Target density among crystals of three elements

This record asks which of 8 crystals of three elements has a density of 4.3 g/cm³, to within 0.1 g/cm³. The density is calculated for one candidate at a time with PBE in VASP 6.6.1. Known values of mean atomic mass for all candidates:

\begin{tabular}{lrr}
\hline
candidate & structure & mean atomic mass (u) \\
\hline
MgZn4O & I-42m & 50.3 \\
Y2TaN3 & P-6m2 & 66.8 \\
Sr3HfNb & Pm-3m & 106.9 \\
NbSnTe4 & F-43m & 120.3 \\
CaMg6V & Amm2 & 29.6 \\
Na2Nb2O & P4/mmm & 49.6 \\
BeTlMo & P6\_3/mmc & 103.1 \\
Tl3Ge2H & P-6m2 & 126.6 \\
\hline
\end{tabular}

Earlier results for crystals of three elements show that those with a higher mean atomic mass mostly have a higher density, and this guided the choice of candidates.

The search begins with BeTlMo, whose density comes out at 9.8 g/cm³. As the result exceeds the target, the next candidate has a lower mean atomic mass. CaMg6V (29.6 u) yields 2.1 g/cm³. Taking the last two results as points on a straight line places the target at a mean atomic mass near 50.6 u. With 50.3 u, MgZn4O is the nearest remaining candidate. It gives 4.8 g/cm³. Draw a straight line through the last two results. It reaches the target near a mean atomic mass of 46.5 u. The closest remaining candidate is Na2Nb2O (49.6 u), and it gives 4.3 g/cm³. The result lies within the tolerance, which makes this the crystal being looked for.